On the share of Na replaced by Li required for a given band gap of Na6CdBr8 (Fm-3m)

The question considered here is which share of Na replaced by Li gives Na6CdBr8 (Fm-3m) a band gap of 3.449 eV, to within 0.006 eV. It is answered with PBE+D3(BJ) calculations carried out in VASP. The geometries were not optimised in this step, having previously been relaxed with PBEsol. The set of settings at which calculations were possible is limited to 0, 33.3, 50, 83.3 and 100 %.

The first calculation, at 33.3 %, gives 3.428 eV. This value is too low. Since a single run does not indicate in which direction to proceed, a second calculation is made at 83.3 %, which yields 3.332 eV.

The last step moved the value away from the target, so the next calculation is made on the other side, at 0 %. It gives 3.448 eV. The result at 0 %, 3.448 eV, satisfies the target, so 0 % is taken as the answer.